## Finding the biaxial strain in the (10-10) plane that gives Se (P3_221) the wanted minimum optical phonon frequency

We want to find the biaxial strain in the (10-10) plane at which Se (P3_221) has a minimum optical phonon frequency of 131.1 cm⁻¹, give or take 0.4 cm⁻¹. To find it, we run PBE+D3(BJ) in GPAW 26.7.0. The set of possible runs is limited to -1.6, -0.8, 0, +0.8 and +1.6 %.

So first we try +1.6 %. That gives 123.1 cm⁻¹. So the opening run was at the edge of the range, and it gave too low a value. There is no room to go further out, which means every remaining candidate is on one side. We take +0.8 % next and get 125.4 cm⁻¹.

We moved in the right direction but fell short, so the next run is further on, at 0 %, giving 127.5 cm⁻¹. A linear estimate from the last two points puts the target near -1.37 %. So we go to -1.6 %, the closest available setting, and get 131.1 cm⁻¹. That is within the tolerance, so the search ends here, after four runs.